Among 9 crystals of space group P312, one is sought whose maximum zone-centre phonon frequency without LO shift equals 655.07 cm⁻¹ to within 5.00 cm⁻¹. Candidates are calculated one by one with PET-OMAD-S in UPET.

The mean nearest-neighbour distance of each candidate is known from earlier calculations and is listed below.

| candidate | mean nearest-neighbour distance (Å) |
|---|---|
| TiAl7Rh3W | 2.6627 |
| V6BiN2 | 2.0764 |
| ZrHfMo4N6 | 2.1839 |
| V6SbN2 | 2.0618 |
| LiPtClO6 | 1.8083 |
| Ta6CN2 | 2.1488 |
| V6AsN2 | 2.0280 |
| LiPdClO6 | 1.7837 |
| V6PN2 | 2.0154 |

Earlier results for crystals of space group P312 show that those with a larger mean nearest-neighbour distance mostly have a lower maximum zone-centre phonon frequency without LO shift. This guides the choice.

The search starts with LiPtClO6, which gives 709.55 cm⁻¹. To bring the value down, a candidate with a larger mean nearest-neighbour distance is taken: V6PN2, at 2.0154 Å. The result is 654.03 cm⁻¹. The search is complete. This crystal is the one that was looked for.